We look for the biaxial strain in the (10-10) plane at which the mean nearest-neighbour distance of Mg (hcp) reaches 3.1512 Å within 0.0010 Å, and answer this with PET-OMAD-S calculations in UPET 0.3.1. The available settings are 0, +1.5, +3 and +4.5 %, and no others.

We start at 0 % and obtain 3.1601 Å. A first result above the target at the outermost setting leaves only one direction open. The search therefore turns to +1.5 % and finds 3.1565 Å. We move further in the same direction, to +3 %, since the last step falls short. This yields 3.1515 Å. With this value inside the tolerance, no further run is needed.